Sought: the strain along [100] under uniaxial stress at which the mean nearest-neighbour distance of CuAg5Sn2 (Pmm2) reaches 2.860 Å, within 0.001 Å. This is answered by calculations with PBEsol in VASP 6.6.1. Only the settings -4.5, -3, -1.5 and 0 % can be used for runs.

A first run at 0 % gives 2.865 Å. The value so far is too high. Since stretching a crystal usually moves its atoms apart, -1.5 % was run next. It gave 2.858 Å. No available setting satisfies the tolerance. -1.5 % and 0 % are neighbours whose results enclose 2.860 Å, but neither is close enough. -1.5 % is the closest, with 2.858 Å. Linear interpolation between them gives about -1.1 %.